# Substitution energy of platinum-doped crystals that contain nickel: search for a set value

Question: which of the 15 platinum-doped crystals that contain nickel has a substitution energy of -1.07 eV, within 0.07 eV? The substitution energy is calculated with PET-OMat-S in UPET, one candidate at a time.

Distance to the site's neighbours of the candidates, from earlier calculations:

```
candidate   crystal structure                      defect  mean distance to neighbours (Å)
NiSi2                fluorite  Pt-doped, cell of 24 atoms                            2.469
ThNi2             cubic Laves  Pt-doped, cell of 24 atoms                            2.657
LaNi2             cubic Laves  Pt-doped, cell of 24 atoms                            2.664
HfNi5                   F-43m  Pt-doped, cell of 24 atoms                            2.818
In2Ni                  I4/mcm  Pt-doped, cell of 24 atoms                            2.815
NiS2                     Pa-3  Pt-doped, cell of 24 atoms                            2.441
AlCo2Ni                I4/mmm  Pt-doped, cell of 32 atoms                            2.587
Fe2CoNi                  Pmm2  Pt-doped, cell of 24 atoms                            2.589
NiRuSi4                P4/mmm  Pt-doped, cell of 24 atoms                            2.505
NiMoP                   P-62m  Pt-doped, cell of 27 atoms                            2.665
Ga5Ni                  I4/mcm  Pt-doped, cell of 24 atoms                            2.687
CoNi3Si8                 C2/m  Pt-doped, cell of 36 atoms                            2.479
FeCoNi                   P3m1  Pt-doped, cell of 27 atoms                            2.532
Ti2Ni            antifluorite  Pt-doped, cell of 24 atoms                            2.627
CaNi4Si2Pb              P-6m2  Pt-doped, cell of 32 atoms                            2.592
```

The choice is guided by earlier results for platinum-doped crystals that contain nickel, in which those with a larger distance to the site's neighbours mostly have a lower substitution energy. Run 1, Pt-doped In2Ni: -0.74 eV. Since the last result is too high, the next candidate has a larger distance to the site's neighbours: Pt-doped HfNi5, at 2.818 Å, giving -1.03 eV. This crystal is the one sought, and the search ends.